Matching a desired minimum direct gap across crystals that contain caesium

We sought which of 13 crystals that contain caesium has a minimum direct gap of 5.22 eV, within 0.20 eV, calculating the minimum direct gap one candidate at a time with PBEsol in VASP.

Earlier calculations provide the formation energy for every candidate, as summarized below.

```
candidate            structure  formation energy (eV/atom)
CsKPb2Cl6               P4/mmm                      −1.485
CsRbI2                   P-3m1                      −1.649
CsSrCl3       cubic perovskite                      −2.328
CsInBrCl                  P4mm                      −1.310
CsLuCl4                   R-3m                      −2.164
CsYHgSe3                  Cmcm                      −1.260
CsNa2Sb                Heusler                      −0.386
Cs2Ge2Br3Cl3              P4mm                      −1.307
CsRbAgAsCl6              F-43m                      −1.249
CsGeBr3       cubic perovskite                      −1.265
Cs2BiSbO4                   C2                      −1.493
Cs3AuS                P6_3/mmc                      −0.555
Cs3Ca2Cl7               I4/mmm                      −2.289
```

The choice among the candidates is guided by earlier results for crystals that contain caesium, in which a higher formation energy mostly came with a smaller minimum direct gap. The search starts with Cs2Ge2Br3Cl3, which yields a minimum direct gap of 0.47 eV. Since the result falls short of the target, we moved to a lower formation energy and calculated Cs3Ca2Cl7 (−2.289 eV/atom), obtaining 5.35 eV. This matches the target of 5.22 eV within the tolerance, so this crystal is the one in question.